At which biaxial strain in the (0001) plane does the volume per atom of W3MoS8 (P-6m2) reach 18.197 Å³, within 0.070 Å³? Calculations with PBE+D3(BJ) in GPAW 26.7.0 are used to find it. The choice of setting is restricted to 0, +1.5, +3 and +4.5 %.

A first calculation at +4.5 % yields 18.697 Å³. Stretching a crystal usually gives it more volume. With the value too high, +3 % is the next setting, and it yields 18.246 Å³. This matches the target within tolerance. Two runs in total.